**Selecting from crystals that contain sulfur by Debye temperature**

Our target is a Debye temperature of 344 K, with a tolerance of 10 K, somewhere among 11 crystals that contain sulfur. We calculate the candidates one by one with r2SCAN+D3(BJ) in VASP.

To guide the choice, here is the mean atomic mass of every candidate, known before the search.

| candidate | structure | mean atomic mass (u) |
|---|---|---|
| PtS2 | Pa-3 | 86.4 |
| SrS | rock salt | 59.8 |
| RuS2 | Pa-3 | 55.1 |
| Cd2SeS | P-4m2 | 84.0 |
| Sr4Se3S | Pm-3m | 77.4 |
| Mg2SeS | P-4m2 | 39.9 |
| CdHgS2 | P-4m2 | 94.3 |
| TiS2 | Pa-3 | 37.3 |
| Ga2SeS | Cm | 62.6 |
| Hg2SeS | P-4m2 | 128.1 |
| Sr4SeS3 | Pm-3m | 65.7 |

Among crystals that contain sulfur, a higher mean atomic mass has mostly gone with a lower Debye temperature in earlier results, and the search uses this to choose the next candidate.

The first candidate is RuS2, and its Debye temperature comes out as 627 K. Since the value is too high, we pick CdHgS2, whose mean atomic mass is higher at 94.3 u. The calculation gives 179 K. From a straight line through the last two points, the target should lie near a mean atomic mass of 79.9 u. Among the remaining candidates, Sr4Se3S (77.4 u) is closest, and it yields 291 K. Fitting a straight line to the last two results places the target at a mean atomic mass of about 69.4 u. Sr4SeS3, at 65.7 u, is the closest of those left, and its result is 325 K. The linear estimate from the last two results is a mean atomic mass of about 59.2 u. We take SrS, the nearest candidate left with 59.8 u, and obtain 346 K. Since this matches 344 K within the tolerance, the search ends with this crystal.